Target ionisation energy for C (diamond): scan of thickness of a hydrogen-capped film with (111) faces

Sought: the thickness of a hydrogen-capped film with (111) faces at which C (diamond) has an ionisation energy of 3.60 eV, within 0.03 eV. Calculations with r2SCAN in VASP 6.6.1. Prior structure relaxation: PBEsol. Calculations can be run at 4.1, 8.2, 12.3 and 16.4 Å and at no other settings.

Run 1 at 4.1 Å: 4.19 eV. The first run used the extreme setting, and its value was too high, so only settings on one side remain. Next is 8.2 Å, giving 3.74 eV. Moving further the same way, to 12.3 Å, gives 3.58 eV. That matches 3.60 eV within tolerance, and the search stops here, after three runs.